The goal is a volume per atom of 23.46 Å³, within 0.04 Å³, for TiSn3Se4S4 (P3m1), and the setting we vary is the strain along [0001] under uniaxial stress. All runs use PBE+D3(BJ) in GPAW 26.7.0. The settings open to us are -2, -1, 0, +1 and +2 %, and no runs are possible in between.

A first run at +1 % comes out at 23.26 Å³. Our current value is too low. Physics points the way here: stretching a crystal usually gives it more volume. Following that, we moved to +2 % and obtained 23.46 Å³. This meets the tolerance, and the search is finished.